At which biaxial strain in the (0001) plane does the in-plane stress of Mn2SbPSe6 (R3) reach −1.0 GPa, within 0.1 GPa? We answer this with rVV10 calculations in the unnamed plane-wave code. Only the settings -2.4, -1.2, +1.2 and +2.4 % can be used.

We start at +2.4 %. The result is 2.0 GPa. The current result is too high. It is known that more stretching needs more tensile stress. This points to +1.2 %, which gives 1.0 GPa.

Drawing a straight line through the last two results gives about −1.2 %. At −1.2 %, the nearest setting, the result is −1.0 GPa. That is close enough to −1.0 GPa. No further runs are needed.